The aim is to find the pressure at which KLaHf2O6 (Amm2) has a volume per atom of 13.447 Å³, within 0.030 Å³. The runs use PBEsol in VASP. Runs can be made at 0, 2.5, 5 and 7.5 GPa only.

The first run is made at 5 GPa. The result is 13.238 Å³. The result so far was too low. Since pressure lowers the volume per atom, the next run used 2.5 GPa. It gave 13.427 Å³. This is close enough to the target. The search took two runs in all.